Among 12 crystals that contain phosphorus, we look for one whose effective electron mass equals 0.069 mₑ within 0.010 mₑ. GPAW 26.7.0 calculates the effective electron mass at the r2SCAN+D3(BJ) level for one candidate at a time. The structures are relaxed with PBEsol first and then used as they are. For each candidate, the minimum direct gap is known from earlier calculations and appears in the following table.

| candidate | structure | minimum direct gap (eV) |
|---|---|---|
| AlGa5P6 | P3m1 | 2.19 |
| ZnGeP2 | I-42d | 1.61 |
| Na6BiP | P-6m2 | 0.36 |
| Ga6SbAs3P2 | Cm | 0.73 |
| Al6PN5 | Cm | 1.19 |
| Ga2InAsP2 | P3m1 | 1.08 |
| CaBe2P2 | P-3m1 | 1.75 |
| GaBP2 | P3m1 | 1.32 |
| AlGa7As5P3 | Cm | 1.47 |
| Al6SbAs3P2 | Cm | 1.41 |
| KAg2PS4 | I-42m | 1.99 |
| In3AsP2 | Imm2 | 0.73 |

Earlier results for crystals that contain phosphorus show that a larger minimum direct gap mostly goes with a larger effective electron mass. This guides the choice of the next candidate.

The first calculation, for AlGa5P6, returns an effective electron mass of 0.334 mₑ.

Above target. Next comes Ga2InAsP2, with a smaller minimum direct gap (1.08 eV), and the result is 0.098 mₑ.

To bring the value down, we pick a crystal with a smaller minimum direct gap, Ga6SbAs3P2 at 0.73 eV. It gives 0.092 mₑ.

Too high. The next choice is Na6BiP, with a smaller minimum direct gap of 0.36 eV, and it returns 0.074 mₑ.

This crystal meets the target of 0.069 mₑ, so the search ends after four runs.